### TiRu (CsCl type): setting the density through the choice of pressure

Which pressure brings the density of TiRu (CsCl type) to 8.73 g/cm³, within 0.01 g/cm³? Calculations with PBEsol in ABINIT can answer this. Please keep in mind that only 0, 2, 4 and 6 GPa can be computed. Intermediate settings are not accessible.

At 4 GPa, the calculation gives 8.88 g/cm³. Because pressure raises the density, and the current value is too high, the appropriate next step is 0 GPa. The run there gives 8.73 g/cm³. That is close enough to the target of 8.73 g/cm³, and the search concludes after two runs.